The goal is a band gap of 0.570 eV, within 0.100 eV. The candidates are 15 crystals that contain hafnium. We compute them one by one using PBEsol in VASP 6.6.1. One point on the geometry. The structures come from an earlier relaxation with PBE.

The mean atomic mass is available for all candidates. Here are the values:

```
candidate      structure  mean atomic mass (u)
ZrHf2O6            P-3m1                  60.5
HfGeN2O               Cm                  59.0
HfTiO4          I4_1/amd                  48.4
ZrHf2GeO8           Pmm2                  54.1
Zr3HfO8             C222                  48.3
HfNbN2              C2/m                  74.9
ZrHf3Ni7Ge6         R-3m                  86.7
HfTi3Si4            Pmmm                  54.3
Zr3HfC2N2           Cmmm                  63.0
HfNiSi2Ge2          F222                  73.1
ZrHf2TiCu4Si8       I4mm                  60.9
HfSn3S8             R-3m                  65.9
ZrHfSn2O8           Pmmm                  52.9
HfGeO4              P2/c                  52.5
Hf5Ta3Si8           Pmm2                 103.7
```

Among crystals that contain hafnium, earlier results link the two properties. A higher mean atomic mass mostly comes with a smaller band gap. That guides the next choice.

The search begins with HfGeO4. Its band gap is 3.685 eV. That is too high. So we want a crystal whose mean atomic mass is higher. We take ZrHf3Ni7Ge6, with a mean atomic mass of 86.7 u. It gives 0.000 eV. A linear estimate from the last two points says the mean atomic mass should be about 81.4 u. The closest remaining candidate is HfNbN2, with 74.9 u. Its result is 0.000 eV. The result is too low, so the next mean atomic mass should be lower. HfSn3S8 has 65.9 u. It gives 0.628 eV. This is close enough to 0.570 eV. So this crystal is the one we wanted.